### Which of the point defects in crystals that contain oxygen has the change in volume per atom we need

To find which of 8 point defects in crystals that contain oxygen has a change in volume per atom within 0.2 % of 2.3 %, I calculated the candidates in turn with TM, using VASP. The table below lists the distance to the site's neighbours of each candidate, which I took from earlier calculations.

```
candidate  crystal structure                      defect  mean distance to neighbours (Å)
WO3                   P6/mmm                    11.1% Si                            1.776
HfSiO4              I4_1/amd  Na-doped, cell of 36 atoms                            2.348
CoPtO2                  R-3m  Se-doped, cell of 28 atoms                            2.029
SrTiO3      cubic perovskite   W-doped, cell of 40 atoms                            1.947
SrBi2O6                P-31m  Ge-doped, cell of 27 atoms                            1.917
Bi2SeO2               I4/mmm                      25% In                            2.239
Ta2O5                   Cmmm   Y-doped, cell of 28 atoms                            2.233
LiNbO2              P6_3/mmc                      25% Na                            2.299
```

Among point defects in crystals that contain oxygen, a larger distance to the site's neighbours has mostly gone with a larger change in volume per atom in earlier results. I let that steer which candidate to try. I began with Bi2SeO2 with 25% In and found a change in volume per atom of -0.6 %. Too low. Next I took Na-doped HfSiO4, whose distance to the site's neighbours is larger (2.348 Å), and got 2.1 %. So this is the crystal I was looking for, and I stopped after two runs.